**Selecting among crystals of space group I4/mmm that contain fluorine by effective hole mass**

Among 14 crystals of space group I4/mmm that contain fluorine, one with an effective hole mass of 2.58 mₑ, within 0.09 mₑ, is sought. Calculations use PBEsol in VASP 6.6.1, one candidate per run. The band gap of each candidate is known from earlier calculations and is listed below.

```
candidate   band gap (eV)
Zn2CdBr4F2            1.4
Na2MgF4               5.8
Bi2Cl5F               1.2
Mg2CdPbF8             3.7
K2SnF4                2.2
In2Pb3O5F2            1.9
Ba3Sc2O5F2            4.0
Na5Li3F8              6.8
K2HgF4                1.8
Ag3Cl2F               0.5
Li4AgF5               0.3
Na3In2F5              1.6
In2CdF4               2.3
Cs2SiCl2F4            5.4
```

The choice is guided by earlier results for crystals of space group I4/mmm that contain fluorine: where the band gap is larger, the effective hole mass is mostly larger as well.

The search starts with Na3In2F5: effective hole mass is 1.64 mₑ. The result is below target. Next is Mg2CdPbF8, with a larger band gap of 3.7 eV, giving 2.56 mₑ. Mg2CdPbF8 meets the target with 2.56 mₑ, after two runs.